### InCuSn2O6 (R3): adjusting strain along [11-20] under uniaxial stress to reach a chosen uniaxial stress

We want to find the strain along [11-20] under uniaxial stress at which the uniaxial stress of InCuSn2O6 (R3) reaches 3.92 GPa, within 0.40 GPa. To answer this, we run calculations with r2SCAN in VASP. Our runs are limited to the settings -2, -1, +1 and +2 %.

At -2 %, our first run yields -3.86 GPa. So far the result is too low. We know that more stretching needs more tensile stress. This points to +1 %, which yields 1.96 GPa.

From a linear estimate based on the last two runs, we expect the target near +2.0 %. We run at +2 %, the closest available setting, and obtain 3.95 GPa. Since the value is within the tolerance, the search ends.